# Screening crystals that contain silicon by minimum direct gap

We search 13 crystals that contain silicon for a minimum direct gap of 6.08 eV, with a tolerance of 0.20 eV, calculating one candidate at a time with LDA in Quantum ESPRESSO 7.5. Structural relaxation was done beforehand, with r2SCAN. The mean atomic mass needs no calculation, as it is known for all candidates. It is shown in the table below.

| candidate | structure | mean atomic mass (u) |
|---|---|---|
| Si7Ge | Amm2 | 34 |
| SiO2 | P3_221 | 20 |
| SiGe2Sn3N8 | Pm | 46 |
| HfSi2O6 | C222 | 37 |
| SiO2 | P6_3/mmc | 20 |
| MgSiAs2O8 | Amm2 | 28 |
| Zr2HfSiO8 | Immm | 43 |
| Si3Sn3N8 | Pm | 39 |
| Si5Ge | P-3m1 | 36 |
| SnSiO4 | I4_1md | 35 |
| Li4SiGeS6 | P1 | 27 |
| Cu2SiS3 | Cmc2_1 | 42 |
| Al2SiO5 | Cmcm | 20 |

In earlier results for crystals that contain silicon, crystals with a higher mean atomic mass have usually had a smaller minimum direct gap. The search makes use of this trend.

We start with Cu2SiS3. Its minimum direct gap is calculated to be 1.42 eV. To bring the value up, we pick a crystal with a lower mean atomic mass: SiO2 (P3_221), at 20 u. This gives 6.04 eV. That is within the tolerance, so the search ends here after two runs.